The in-plane stress of TiNi4W (C2/m) is to be brought to 5.507 GPa, within 0.500 GPa, by choosing the biaxial strain in the (010) plane. Each run is a MACE-MPA-0 calculation in MACE 0.3.16. Calculations can only be run at the following settings: -2, -1, +1 and +2 %.

At -1 % the result is -2.506 GPa. The value so far is too low. Since more stretching needs more tensile stress, the next setting to try is +1 %, which gives 2.694 GPa. A linear estimate from the last two runs puts the target near +2.1 %. We take the closest setting, +2 %, and obtain 5.533 GPa. This falls within the tolerance, which ends the search.